The volume per atom of TiAl (P4/mmm) should come to 15.48 Å³ (tolerance 0.04 Å³). The biaxial strain in the (001) plane is varied, and each setting is calculated with PET-OMAD-S in UPET 0.3.1. Runs can be done only at -3, -1.5, 0, +1.5 and +3 %.

First run at 0 %: 15.78 Å³. Stretching a crystal usually gives it more volume. With the value too high, that points to −1.5 % as the next setting. Result: 15.50 Å³. Close enough to 15.48 Å³. Stopped after two runs.